For ZrHClO (Pmm2) I wanted the biaxial strain in the (001) plane at which the strain normal to the plane reaches -0.705 %, within 0.090 %. I searched for it with PBE calculations in Quantum ESPRESSO 7.5. Runs can be done at -1.6, -0.8, +0.8 and +1.6 % and at no other setting.

At +0.8 %, the first run gave -0.399 %.

The current value is too high. A crystal that is stretched in a plane usually gets thinner across it, so I chose +1.6 % as the next setting. It gave -0.734 %. Since this lies within the tolerance, no further runs were needed. The search took two runs in total.